I wanted to find which of 11 crystals that contain scandium has a Debye temperature of 216 K, within 20 K, calculating the Debye temperature for one candidate at a time with PBEsol in VASP.

Earlier calculations provide the volume per atom for all candidates. I list them here.

\begin{tabular}{lr}
\hline
candidate & volume per atom (Å³) \\
\hline
Sc2Ga3InN6 (P-3m1) & 10.527 \\
Ba2ScNbO6 (Fm-3m) & 13.738 \\
ScAg2BiS4 (P2/m) & 19.966 \\
Y2ScInN4 (I-4m2) & 13.166 \\
Y2Sc2O (P4/mmm) & 20.821 \\
YScN2 (R3m) & 16.009 \\
ScAuTeS (Pmm2) & 22.165 \\
Sc3AuRh2 (P-3m1) & 17.155 \\
ScTi3N4 (Pm-3m) & 9.715 \\
Sc2Al3InN6 (P-3m1) & 9.979 \\
LaScAl2O6 (Fm-3m) & 10.123 \\
\hline
\end{tabular}

Among crystals that contain scandium, earlier results indicate that a larger volume per atom usually comes with a lower Debye temperature. This tells me which candidate to try.

My first calculation was for Y2Sc2O. It gave 385 K. Since the value exceeds the target, I took ScAuTeS, whose volume per atom is larger at 22.165 Å³. The result was 228 K. This is the crystal the search was meant to find, and no further candidates need checking.